### Setting the strain normal to the plane of MnS (NiAs type) by varying the biaxial strain in the (10-10) plane

The aim here is to find the biaxial strain in the (10-10) plane at which the strain normal to the plane of MnS (NiAs type) comes to -0.094 %, within 0.008 %. Each step is a PBEsol calculation run in VASP 6.6.1. Calculations are available only at -1, -0.5, +0.5 and +1 %, so the answer has to be one of these settings.

We begin at +1 % and obtain 0.200 %.

Starting from the end of the range gave a value that was too high. That leaves settings on one side only. With -0.5 % the result is -0.070 %.

The last step went the right way but not far enough, so we move on to -1 %. It gives -0.089 %.

This is within the tolerance, so the search ends here.